Among 10 crystals with the cubic perovskite structure that contain fluorine, one with an electronic permittivity of 2.711, within 0.020, is sought. The electronic permittivity is calculated for one candidate after another with PBEsol in Quantum ESPRESSO.

For each candidate, the minimum direct gap from earlier calculations is shown in the table.

<table>
<tr><th>candidate</th><th>minimum direct gap (eV)</th></tr>
<tr><td>BaLiF3</td><td>6.59</td></tr>
<tr><td>RbZnF3</td><td>5.16</td></tr>
<tr><td>RbMgF3</td><td>7.29</td></tr>
<tr><td>KBaF3</td><td>4.41</td></tr>
<tr><td>CsCaF3</td><td>7.12</td></tr>
<tr><td>NaZnF3</td><td>5.37</td></tr>
<tr><td>RbCdF3</td><td>4.60</td></tr>
<tr><td>KCdF3</td><td>4.69</td></tr>
<tr><td>NaMgF3</td><td>6.47</td></tr>
<tr><td>CsCdF3</td><td>4.37</td></tr>
</table>

Among crystals with the cubic perovskite structure that contain fluorine, a lower electronic permittivity is mostly seen where the minimum direct gap is larger, according to earlier results. This guides the selection.

An electronic permittivity of 2.247 is obtained for the first candidate, RbMgF3.

Too low a value is obtained, so the search moves to a smaller minimum direct gap. For KCdF3, with 4.69 eV, the result is 2.362.

The value lies below the target. The next candidate, CsCdF3, has a smaller minimum direct gap (4.37 eV) and yields 2.706.

The target is met by this crystal, so no further candidates are examined.